The task: among 11 crystals of space group P4/mmm, find one with an elastic constant C44 of 107.31 GPa, give or take 4.00 GPa. Each candidate is calculated separately with MACE-MPA-0, using MACE 0.3.16. The table below lists the volume per atom of each candidate, known from earlier calculations.

| candidate | volume per atom (Å³) |
|---|---|
| V2CoAu | 14.004 |
| ZnCdCu2O4 | 10.840 |
| Ta2NbRu3 | 16.151 |
| InAgPt2 | 17.126 |
| Tl2ICl | 41.078 |
| GeSnSeS | 24.005 |
| K2TaBiO6 | 14.285 |
| ZrZn4Sb2P2 | 22.313 |
| ScAlN2 | 10.238 |
| HfNbCN | 11.518 |
| La2PN | 23.211 |

To choose the next candidate, we use a trend from earlier results for crystals of space group P4/mmm: where the volume per atom is larger, the elastic constant C44 is mostly lower. First up is ScAlN2, with a result of 177.92 GPa. Since the result exceeds the target, the next candidate has a larger volume per atom. This is ZrZn4Sb2P2 (22.313 Å³), which gives 18.63 GPa. Drawing a straight line through the last two points, we expect the target near a volume per atom of 15.591 Å³. The closest candidate left is Ta2NbRu3, at 16.151 Å³. Its result is 40.41 GPa. This is too low, so a crystal with a smaller volume per atom is chosen next: ZnCdCu2O4, with a volume per atom of 10.840 Å³. It gives 49.62 GPa. At this point the exercise has a clear outcome. Following the rule, the wanted crystal should have a volume per atom from 10.238 Å³ to 10.840 Å³, but no untried candidate lies in that interval. Of the crystals we did compute, ZnCdCu2O4 came nearest, with 49.62 GPa. In all, the search took four runs.